Going through crystals of space group P-3m1 for one with the wanted band gap

We want a crystal with a band gap of 3.93 eV, within 0.30 eV, from a list of 13 crystals of space group P-3m1. Method: HSE06@PBE, program: GPAW, one candidate per run. Before these calculations, all structures had been relaxed with PBE. For guidance, the mean atomic mass of each candidate, already known:

| candidate | mean atomic mass (u) |
|---|---|
| SrMg2Bi2 | 111 |
| TlAu3O2 | 138 |
| SrMg2As2 | 57 |
| Sr2H3I | 51 |
| Ca2MgF6 | 24 |
| LuYO3 | 62 |
| Na3Ta2NbO9 | 45 |
| SrHfAl2O6 | 42 |
| Pb6SeS5 | 124 |
| Cs2SnF6 | 55 |
| SrMg2Sb2 | 76 |
| Ba2MgF6 | 46 |
| TlPt2S3 | 115 |

Earlier work on crystals of space group P-3m1 suggests a rule of thumb: where the mean atomic mass is higher, the band gap is mostly smaller. We follow it here.

SrMg2Bi2 goes first and gives 1.03 eV.

Too low, so we chose SrMg2Sb2, with a lower mean atomic mass of 76 u. It gives 1.54 eV.

That falls short. Trying a lower mean atomic mass with Na3Ta2NbO9 (45 u) gives 3.84 eV.

That matches 3.93 eV within the tolerance, so this is our crystal.